For FeCoMo4B4 (P4/m), the biaxial strain in the (110) plane was sought at which the strain normal to the plane equalled -0.658 % to within 0.100 %. The strain normal to the plane was calculated with PBE using GPAW 26.7.0. Only the settings -2, -1, +1 and +2 % were accessible to the calculations.

A first calculation was carried out at -1 % and gave 0.743 %. The current value was too high, and because a crystal that is stretched in a plane usually gets thinner across it, the search turned to the side this implied. At +2 % the result was -1.391 %. From a linear estimate based on the last two runs, the target was expected at about +1.0 %. The next run, at +1 %, gave -0.710 %. The value was within the tolerance, so the search concluded after three runs.

The runs described above are listed below in the order in which they were made.

```
strain (%)  normal strain (%)
-1                      0.743
2                      -1.391
1                      -0.710
```